# Picking a crystal by its substitution energy among aluminium-doped crystals that contain nitrogen

So we have 14 aluminium-doped crystals that contain nitrogen to pick from. Target substitution energy: 2.7 eV, tolerance 0.2 eV. Calculations are MACE-MPA-0 in MACE 0.3.16, one crystal at a time. We already know the change in volume per atom of each candidate from earlier calculations. Here they are.

\begin{tabular}{lrrr}
\hline
candidate & crystal structure & defect & change in volume (\%) \\
\hline
BN & wurtzite & Al-doped, cell of 48 atoms & 2.983 \\
ScTi3N4 & Pm-3m & Al-doped, cell of 32 atoms & -0.459 \\
GaN & wurtzite & Al-doped, cell of 48 atoms & -0.321 \\
Sc4GaN5 & R-3m & Al-doped, cell of 40 atoms & -0.436 \\
Ge2SiN4 & I-42d & Al-doped, cell of 28 atoms & -0.795 \\
Si3Ge3N8 & Cc & Al-doped, cell of 28 atoms & -0.190 \\
Ca4GeN4 & P2\_1/c & Al-doped, cell of 36 atoms & 0.100 \\
Si5GeN8 & I-4 & Al-doped, cell of 56 atoms & 0.513 \\
InN & wurtzite & Al-doped, cell of 36 atoms & -2.354 \\
ZnSiN2 & I-42d & Al-doped, cell of 32 atoms & -0.358 \\
Ga2CuSiN4 & P-6m2 & Al-doped, cell of 32 atoms & 1.366 \\
Si3GeSn2N8 & Pm & Al-doped, cell of 28 atoms & 1.552 \\
Sr2ZnN2 & I4/mmm & Al-doped, cell of 25 atoms & -0.115 \\
SiGe5N8 & R-3m & Al-doped, cell of 28 atoms & -0.402 \\
\hline
\end{tabular}

Earlier results for aluminium-doped crystals that contain nitrogen show a pattern. Those with a larger change in volume per atom mostly have a higher substitution energy. We use that to pick the next candidate.

For Al-doped ZnSiN2, the substitution energy is -1.4 eV. That's our starting point. Too low. So next we want a larger change in volume per atom. That's Al-doped BN, at 2.983 %. It gives 2.6 eV. This crystal fits. The search ends here.